**Finding the biaxial strain in the (001) plane that gives NaAlSi (P4/nmm) a desired density**

At which biaxial strain in the (001) plane does the density of NaAlSi (P4/nmm) come to 2.23 g/cm³, within 0.01 g/cm³? We settle this by calculations with PBE+D3(BJ) in GPAW. Calculations are available only at the following settings: -2, -1, 0, +1 and +2 %.

The first run, at −1 %, gives 2.20 g/cm³. The value so far is too low. Since stretching a crystal usually lowers its density, the next setting to try is −2 %, which gives 2.23 g/cm³. That is close enough to the target of 2.23 g/cm³, and the search stops.